Calculations with VASP 6.6.1 at the optB86b-vdW level were carried out candidate by candidate to find which of 14 crystals that contain tantalum has a density of states near the Fermi level of 0.590 states/eV per atom within 0.030 states/eV per atom.

Earlier calculations provide the mean nearest-neighbour distance for every candidate, as summarized below.

```
candidate         mean nearest-neighbour distance (Å)
TaNb2C3 (P-3m1)                                 2.228
TaRu (CsCl type)                                2.734
TaNb4N5 (C2/m)                                  2.174
TaCrC2 (P4/mmm)                                 2.162
TaWC2 (P4/mmm)                                  2.204
TaWMoN3 (P3m1)                                  2.189
Ti3TaSi4 (Pmmm)                                 2.595
ZrTaW (Imma)                                    2.859
Ta3CN2 (Amm2)                                   2.097
Ta5Mo3 (P4/mmm)                                 2.767
TiTaCu2 (Pmm2)                                  2.703
TaC (P6_3/mmc)                                  2.140
TaMoC2 (P4/mmm)                                 2.206
TaC (rock salt)                                 2.233
```

Earlier results for crystals that contain tantalum show that those with a larger mean nearest-neighbour distance mostly have a higher density of states near the Fermi level. This guides the choice among the candidates. For the first candidate, TaNb4N5, the calculation gives 0.403 states/eV per atom. Since the result falls short of the target, we moved to a larger mean nearest-neighbour distance and calculated TaC (rock salt) (2.233 Å), obtaining 0.320 states/eV per atom. The value for TaC (rock salt) departs further from the target, against the expected trend, so the mean nearest-neighbour distance is evidently not the only factor. With the result below the target, we turned to Ti3TaSi4, whose mean nearest-neighbour distance of 2.595 Å is larger, and found 0.605 states/eV per atom. As this value agrees with 0.590 states/eV per atom within the tolerance, this is the crystal sought, and the search ends here.